**Target mean nearest-neighbour distance of NbAs (I4_1md): determination of the pressure**

At which pressure does the mean nearest-neighbour distance of NbAs (I4_1md) reach 2.586 Å, within 0.002 Å? Calculations with PBEsol in VASP answer this. Runs can be performed at 0, 2.5, 5 and 10 GPa and at no other setting.

The search begins at 0 GPa, giving 2.603 Å. The value so far is too high. Since pressure usually brings the atoms closer together, the next setting is 2.5 GPa, which gives 2.592 Å. A linear estimate from the last two runs puts the target near 3.9 GPa. The closest setting available is 5 GPa, which gives 2.581 Å. Between the neighbouring settings 2.5 GPa and 5 GPa, the results pass the target 2.586 Å without either coming within the tolerance. Setting 5 GPa comes closest, with 2.581 Å. By linear interpolation the target would be reached at about 3.9 GPa.